Here is how I found the biaxial strain in the (0001) plane at which WS2 (R3m) has a band gap of 2.048 eV, to within 0.009 eV. All runs were done with PBE0@PBE in GPAW 26.7.0. The crystal structures themselves had been relaxed beforehand with PBE+D3(BJ). The settings open to us are -4.5, -3, -1.5 and 0 %, and no other values can be run.

The first setting was −4.5 %, with a result of 2.193 eV. Since the starting run sat at the extreme end of the range and its result was already too high, the search could only move the other way. I tried −1.5 % next and got 2.048 eV. Since this lies within the tolerance, the search was complete after two runs.